The aim of this part was to find the pressure at which the density of Mg2PtPb (P6_3/mmc) reached 9.183 g/cm³, within 0.010 g/cm³. To answer this, calculations were run with PBEsol in VASP 6.6.1. We were able to run the calculations at 0, 0.5, 1 and 2 GPa and at no other settings.

At 1 GPa, the first calculation gave 9.298 g/cm³. At this point the value was too high. From physics, pressure raises the density. Following this, 0.5 GPa was run next and gave 9.242 g/cm³. A linear estimate from the last two runs put the target at about -0.03 GPa. The closest setting available was 0 GPa, and the run there gave 9.185 g/cm³. The result was within the tolerance, and the search ended here after three runs.

Every calculation mentioned so far is shown in the table below, listed in the order in which it was run.

```
pressure (GPa)	density (g/cm³)
1	9.298
0.5	9.242
0	9.185
```